For W4Se5S3 (Cm) we are looking for the biaxial strain in the (100) plane that gives a density of 8.80 g/cm³, with a tolerance of 0.02 g/cm³. The calculations use PBE+D3(BJ) in VASP. The settings we can run are -1.5, -0.75, 0, +0.75 and +1.5 %, and those are the only ones available to us.

We begin at 0 %, which gives 8.97 g/cm³. The result is too high. It helps to recall that stretching a crystal usually lowers its density. Following that, we try +0.75 %, which gives 8.86 g/cm³. Putting a straight line through the last two results puts the target at roughly +1.16 %. The closest setting is +1.5 %, and there we get 8.76 g/cm³. The settings +0.75 % and +1.5 % are next to each other, and the target of 8.80 g/cm³ falls between their results. Neither is close enough. The better of the two is +1.5 %, giving 8.76 g/cm³. If we join the two results with a straight line, it reaches the target at about +1.20 %.